## Search over pressure for the target lattice parameter a of SrO (rock salt)

Runs with PBEsol in SIESTA 5.4.2 determine at which pressure the lattice parameter a of SrO (rock salt) equals 4.995 Å, within 0.009 Å. The search is limited to the settings 0, 3, 6, 9 and 12 GPa.

At 0 GPa, the first calculation yields 5.136 Å. Because pressure usually shortens the lattice parameters, a result that is too high points to 3 GPa as the next setting. That run gives 5.085 Å. A linear estimate from the last two runs puts the target near 8.3 GPa. We run at 9 GPa, the closest available setting, and obtain 5.001 Å. This lies within the tolerance of the target, so the search ends here.